Dependence of the lattice parameter c of ZnSe (P6_222) on the share of Zn replaced by Cd

At what share of Zn replaced by Cd does the lattice parameter c of ZnSe (P6_222) come to 9.6620 Å, within 0.0020 Å? To find out, calculations were run with Stillinger-Weber in LAMMPS 22 Jul 2025. Calculations are available only at the settings 0, 33.3, 66.7, 83.3 and 100 %.

At 66.7 %, the first calculation yields 9.8063 Å. This is too high. A single run does not show which way the setting should move, so a second run is made at 83.3 %. It gives 9.9418 Å.

A straight line fitted to the previous two runs crosses the target at about 49 %. The next calculation uses the closest available setting, 33.3 %, and yields 9.6676 Å. The value moved toward the target without reaching it. Continuing in the same direction, a run at 0 % gives 9.6623 Å. This meets the target of 9.6620 Å within the tolerance, and the search concludes after four runs.